Runs with LDA in CP2K are used to find the share of Te replaced by Se at which the transverse speed of sound of GeSn2Te4 (C2/m) equals 1.76 km/s within 0.01 km/s. Calculations are available only at the following settings: 0, 25, 50, 75 and 100 %.

The search begins at 75 %, with a result of 1.72 km/s. This is too low, and one run does not show which way to go. A second run at 50 % gives 1.59 km/s. The direction was wrong. Going to the other side, to 100 %, gives 1.76 km/s. With this value inside the tolerance, no further runs are needed.